This search looks among 10 crystals that contain antimony for an estimated Vickers hardness of 6.59 GPa, within 0.10 GPa, calculating one candidate at a time with PBE in VASP. Each candidate's bulk modulus, known from earlier calculations, is given in the following table.

```
candidate           bulk modulus (GPa)
Al4SbP3 (P-43m)                   71.6
InBSbP (P3m1)                     69.6
Ga2InSb3 (P6_3mc)                 41.0
Al2Ga3InSb6 (P3m1)                44.2
Ga4SbP3 (P-43m)                   65.5
In4SbP3 (P-43m)                   51.3
Al4SbAs2P (R3m)                   64.2
Al4Sb3As (P-43m)                  53.0
B4Sb2AsP (P-42m)                 117.8
Al4SbAs2P (Pmm2)                  65.0
```

Among crystals that contain antimony, a higher bulk modulus has mostly gone with a higher estimated Vickers hardness in earlier results. The search uses this as a guide. The search begins with InBSbP, which gives 6.82 GPa. Since the result is too high, Ga4SbP3 is chosen for its lower bulk modulus (65.5 GPa). It gives 6.53 GPa. With the target of 6.59 GPa met within the tolerance, this crystal is the one that was looked for.